The target is a mean nearest-neighbour distance of 1.8307 Å for Ge2CO2 (I-4m2), within 0.0004 Å, and the variable to adjust is the biaxial strain in the (001) plane. Each run was a calculation with r2SCAN+D3(BJ) in GPAW 26.7.0. Only a fixed set of settings was available for the calculations, namely -0.5, 0, +0.5 and +1 %, so the answer has to be one of these.

The search began with a run at 0 %, giving 1.8335 Å.
It is known that stretching a crystal usually moves its atoms apart. As the result up to this point was too high, this pointed towards -0.5 %, which gave 1.8305 Å.
This lies close enough to the target of 1.8307 Å, and the search was therefore stopped after two runs.
An interpolation between the runs suggests that exactly 1.8307 Å corresponds to about -0.467 %.